This search covers 10 films that contain selenium. It seeks an electron affinity of 4.32 eV (tolerance 0.05 eV) and calculates it with PBE in VASP 6.6.1 for one candidate at a time.

The table lists the band gap of every candidate, taken from earlier calculations.

```
candidate           crystal structure    film  band gap (eV)
Ga2Se3(010)                        Cc   6.0 Å          1.432
SnPb2SeS2(11-20)                 P3m1   4.3 Å          1.427
MgCd3Te2Se2(11-20)               P3m1   6.8 Å          1.804
AgSbTeSe(11-20)                  P3m1   6.4 Å          0.170
Zn2TeSe(11-20)                   P3m1   6.3 Å          2.053
MgPbSeS(11-20)                    R3m   4.0 Å          2.488
Sn2Pb3SeS4(11-20)                 R3m   6.4 Å          0.522
Zn5Se4S(11-20)                    R3m   6.0 Å          1.997
Ge4Se5S3(100)                      C2  15.3 Å          1.403
Zn2CdSe3(11-20)                  P3m1   4.2 Å          2.159
```

Earlier results show a pattern for films that contain selenium. Those with a larger band gap mostly have a smaller electron affinity, which guides the next pick.

The search starts with Ga2Se3(010), which gives 4.16 eV.

Too low, so next is Ge4Se5S3(100), with its smaller band gap (1.403 eV). It comes out at 4.34 eV.

This is the crystal the search was for, and no further candidate is checked.